### Finding a target shear modulus among crystals of space group P3m1 that contain selenium

Among 10 crystals of space group P3m1 that contain selenium, I searched for the one whose shear modulus is 12.4 GPa, with a tolerance of 0.1 GPa. I calculated the shear modulus for each candidate in turn using PET-OMat-S+D3(BJ) in UPET. From earlier calculations, I already knew the volume per atom of each candidate. These values are listed here:

```
candidate	volume per atom (Å³)
HfGeSn3Se5S5	23.21
Ga3InTeSe3	27.00
Hg3Te2Se	33.29
Hf2SeS3	22.21
Ga8Te4SeS3	26.05
Bi3Te2Se	32.40
Ga4In4Se5S3	25.73
Zn3CdTe2Se2	26.91
Zn2Hg2TeSe2S	26.31
AlGa3Te2Se2	27.15
```

For crystals of space group P3m1 that contain selenium, earlier results suggest that the shear modulus is mostly lower when the volume per atom is larger. I used this rule to pick candidates. I began the search with Ga3InTeSe3 and obtained 15.1 GPa. To bring the result down, I went to AlGa3Te2Se2, which has a larger volume per atom (27.15 Å³). Its result was 17.1 GPa. With AlGa3Te2Se2, the search moved away from the target instead of closer, so the volume per atom is not all that counts. I still went on with the search. To bring the result down, I went to Bi3Te2Se, which has a larger volume per atom (32.40 Å³). Its result was 16.1 GPa. Since the result was above the target, I moved to a larger volume per atom and tried Hg3Te2Se (33.29 Å³), which gave 12.4 GPa. This crystal matches the target of 12.4 GPa within the tolerance, which ended my search.